The problem is to find which of 9 crystals that contain iodine has a band gap of 2.729 eV, within 0.070 eV. The band gap is calculated with HSE03 in VASP, for one candidate at a time. The structures on which these results rest had been relaxed with PBE beforehand. The table below gives the mean atomic mass of every candidate, which is known beforehand.

```
candidate           mean atomic mass (u)
Li12I2BrCl9 (C2/m)                    31
RbAgI2 (P-3m1)                       112
Rb5ICl4 (P4/mmm)                      70
Cs3IBr2 (P-6m2)                      114
K5ICl4 (P4/mmm)                       46
Na5ICl4 (P4/mmm)                      38
Cs5ICl4 (P4/mmm)                      93
Li12IBr2Cl9 (C2/m)                    29
Tl5ICl4 (P4/mmm)                     129
```

The choice is guided by a tendency seen in earlier results for crystals that contain iodine: a higher mean atomic mass mostly goes with a smaller band gap.

We begin with Cs5ICl4, for which the calculation gives 4.838 eV.

The value lies above the target, which points to a crystal with a higher mean atomic mass. For Tl5ICl4, with 129 u, the result is 2.731 eV.

This crystal is therefore the one sought, and the search ends here.